Finding a crystal with a given isotopically pure lattice thermal conductivity at 300 K among crystals that contain fluorine

One candidate at a time, the isotopically pure lattice thermal conductivity at 300 K is calculated with PET-MAD-S 1.6 in UPET until one of 10 crystals that contain fluorine gives 2.2 W/(m K) within 0.2 W/(m K). Each candidate's mean atomic mass is already available:

| candidate | structure | mean atomic mass (u) |
|---|---|---|
| LaOF | R-3m | 58 |
| KMgF3 | cubic perovskite | 24 |
| KZnF3 | cubic perovskite | 32 |
| ZnTlF3 | cubic perovskite | 65 |
| CaHgF4 | P4/mmm | 53 |
| SrF2 | fluorite | 42 |
| KF | rock salt | 29 |
| CaF2 | Pnma | 26 |
| YOF | R-3m | 41 |
| MgF2 | rutile | 21 |

For crystals that contain fluorine, mean atomic mass and isotopically pure lattice thermal conductivity at 300 K have mostly moved in opposite directions in earlier results: a higher mean atomic mass, a lower isotopically pure lattice thermal conductivity at 300 K. Candidates are picked accordingly. First candidate: CaF2, with an isotopically pure lattice thermal conductivity at 300 K of 2.9 W/(m K). Since the value is above the target, KF follows, with its higher mean atomic mass of 29 u. It gives 7.3 W/(m K). KF does not follow the rule of thumb: its result is further from the target. Other factors besides the mean atomic mass play a part. A higher mean atomic mass should lower the result. Candidate SrF2 (42 u) gives 8.9 W/(m K). The value for SrF2 went the wrong way. The mean atomic mass is evidently not the only factor. A higher mean atomic mass should lower the result. Candidate LaOF (58 u) gives 7.0 W/(m K). Since the value is above the target, ZnTlF3 follows, with its higher mean atomic mass of 65 u. It gives 2.1 W/(m K). This crystal is the one sought. Search complete.